Calculations with PBE in VASP are used to determine the strain along [100] under uniaxial stress at which B8PN7 (Cm) attains a transverse strain of -0.07 %, to within 0.02 %. The calculations, however, can be carried out only at the settings -1.6, -0.8, +0.8 and +1.6 %, and the answer must therefore be sought among these values.

We begin at -1.6 %, where the calculation gives 0.17 %. It is known that a crystal that is stretched in one direction usually shrinks across it. With the current value too high, this fixes the side on which the search must continue, and the run with -0.8 % returned 0.09 %. The last two runs, joined by a straight line, suggest that the target is reached at about +0.80 %. We therefore take +0.8 %, the nearest setting, and obtain -0.08 %. This lies within the tolerance, and the search ends here.